Determination of the strain along [100] under uniaxial stress at which ZrHfTiN3 (Imm2) attains a specified density

The aim is to find the strain along [100] under uniaxial stress at which ZrHfTiN3 (Imm2) has a density of 9.121 g/cm³, to within 0.007 g/cm³. Calculations were performed with PBEsol using Quantum ESPRESSO 7.5. The search is restricted to the computed settings, namely -1.5, -0.75, 0, +0.75 and +1.5 %.

Starting at -0.75 %, the value obtained is 9.158 g/cm³. As stretching a crystal usually lowers its density, and the value obtained so far was too high, the search continued with 0 %. The result was 9.126 g/cm³. The result is close enough to 9.121 g/cm³, so no further runs are needed. The search took two runs.